For ZrSiC2 (P3m1), runs with PBEsol in Quantum ESPRESSO search for the biaxial strain in the (0001) plane that brings the mean nearest-neighbour distance to 1.9748 Å, within 0.0007 Å. Sampling is restricted to -2, -1, 0, +1 and +2 %, with nothing in between.

With 0 % as the starting point, the value is 1.9785 Å. It is known that stretching a crystal usually moves its atoms apart. With the current value too high, that points to -2 %, and the run there gives 1.9716 Å. Drawing a straight line through the last two points puts the target near -1.1 %, so -1 % comes next and gives 1.9750 Å. The target of 1.9748 Å is met within the tolerance, and the search is complete after three runs.